**Finding the thickness of a film with (11-20) faces that gives TaN (WC type) a target mean nearest-neighbour distance**

The target here is a mean nearest-neighbour distance of 2.1529 Å for TaN (WC type), accepted within 0.0030 Å. Runs at different values of the thickness of a film with (11-20) faces are calculated with PBE in CP2K until one meets it. Calculations are possible at 5.8, 7.3, 8.8 and 10.2 Å. Settings in between these values are not covered.

Starting at 7.3 Å, the calculation returns 2.1415 Å. The value so far is too low, but one run gives no direction. A second run at 5.8 Å gives 2.1074 Å. The change went the wrong way. Moving to the other side, to 10.2 Å, gives 2.1640 Å. The target falls between the results for 7.3 Å and 10.2 Å, so a setting between them is chosen next: 8.8 Å, which gives 2.1522 Å. The search is complete after four runs, because this value is within the tolerance.

Here is the complete set of runs from this workflow, arranged by the order of execution.

| thickness (Å) | mean nearest-neighbour distance (Å) |
|---|---|
| 7.3 | 2.1415 |
| 5.8 | 2.1074 |
| 10.2 | 2.1640 |
| 8.8 | 2.1522 |